## Which of the crystals of space group P6/mmm that contain antimony comes closest to the target mean nearest-neighbour distance

Using PBEsol in VASP 6.6.1, we searched among 12 crystals of space group P6/mmm that contain antimony for one whose mean nearest-neighbour distance is 2.79 Å, allowing a deviation of 0.02 Å, and calculated the candidates one by one. Below, each candidate appears with its mean atomic mass, which was available from the outset.

| candidate | mean atomic mass (u) |
|---|---|
| TlSb2 | 149.30 |
| ZnSb | 93.57 |
| YSb2 | 110.81 |
| GaSb | 95.74 |
| PbSb | 164.48 |
| Ni3Sn2Sb | 89.21 |
| In2Ni3Sb | 87.91 |
| Sb | 121.76 |
| InSb2 | 119.45 |
| SnSb | 120.23 |
| BaSb2 | 126.95 |
| SiSb | 74.92 |

The selection was guided by the trend seen earlier for crystals of space group P6/mmm that contain antimony, in which a higher mean atomic mass mostly comes with a larger mean nearest-neighbour distance. Our starting point was TlSb2, for which the calculation gave 3.17 Å. With the value above the target, we moved to YSb2, whose mean atomic mass of 110.81 u is lower, and found 3.11 Å. Since the value lay above the target, the next candidate was SiSb, which has a lower mean atomic mass of 74.92 u, and its calculation returned 2.78 Å. With this result the sought crystal had been found, and no further candidates were examined.